Calculations with PBEsol in VASP are used to determine the pressure at which SrCaRu2O6 (I-42m) has a maximum atomic spin moment of 0.98 μB, to within 0.01 μB. It should be kept in mind that the calculations were restricted to 0, 2.5, 5 and 7.5 GPa.

The search opens with a run at 0 GPa, which gives 1.08 μB. With the extreme setting already giving too high a value, the search can only proceed in one direction. The next run therefore uses 5 GPa, and the value it gives is 1.00 μB. The direction was correct, though the step was not large enough. At 7.5 GPa, further on, the value is 0.95 μB. Between the adjacent settings 5 GPa and 7.5 GPa, the results enclose the target of 0.98 μB, but each lies outside the tolerance, so no setting qualifies. The closest result, 1.00 μB, comes from 5 GPa. A linear estimate puts the crossing at about 6.0 GPa.